We want the lattice parameter c of Ni3Cu3Sn2 (R3m) to be 20.76 Å, within 0.01 Å, and vary the pressure to get there. The calculations use MACE-MPA-0 in MACE. Only the following settings can be run: 0, 1.5, 3, 4.5 and 6 GPa.

Run 1 is at 0 GPa. It gives 20.84 Å. So far the result is too high. From physics we know that pressure usually shortens the lattice parameters. Following that, the next run is at 1.5 GPa, which gives 20.76 Å. That is close enough to the target 20.76 Å, and the search ends after two runs.